Finding the biaxial strain in the (001) plane at which TmZn (CsCl type) has the desired density of states near the Fermi level

At what biaxial strain in the (001) plane does the density of states near the Fermi level of TmZn (CsCl type) reach 3.92 states/eV per atom, within 0.01 states/eV per atom? This is determined by calculations with PBEsol in VASP 6.6.1. Runs can be carried out at the following settings only: -2.4, -1.2, 0, +1.2 and +2.4 %.

A first run is made at 0 %. It gives 3.89 states/eV per atom. This is too low. One run does not show which direction to take, so a second run is made at +2.4 %. It gives 3.95 states/eV per atom. From a straight line through the last two points, about +1.2 % is expected to meet the target. The nearest setting is +1.2 %, and it gives 3.92 states/eV per atom. This value meets the tolerance, and no further runs are needed.

The runs described above are tabulated here in chronological order.

| strain (%) | DOS within 0.2 eV of the Fermi level (states/eV per atom) |
|---|---|
| 0 | 3.89 |
| 2.4 | 3.95 |
| 1.2 | 3.92 |